## Selecting among crystals that contain nitrogen by density

This section records a search among 9 crystals that contain nitrogen for one with a density of 13.88 g/cm³, with a tolerance of 0.20 g/cm³. Candidates are calculated one after another with PBEsol using VASP 6.6.1. The search is guided by the mean atomic mass, known for all candidates and given below.

```
candidate   structure  mean atomic mass (u)
Mn3PdN          Pm-3m                 57.05
Fe4Co4N        I4/mmm                 52.57
Hf4CN3           C2/m                 96.00
CrMo7N8          Pmm2                 52.23
GaIn3As2N2         Pm                 74.01
TiSnP2N6         Imm2                 31.26
KNO2             Imm2                 21.28
Ga4As2PN        P-42m                 59.21
Nb4CrC2N3       P-6m2                 48.97
```

The choice is guided by earlier results for crystals that contain nitrogen: within that group, those with a higher mean atomic mass mostly show a higher density. First, Ga4As2PN is calculated, giving a density of 5.24 g/cm³. Since the result falls short of the target, Hf4CN3 is chosen next for its higher mean atomic mass of 96.00 u. Its value is 13.80 g/cm³. This crystal matches the target within the tolerance and is the one sought.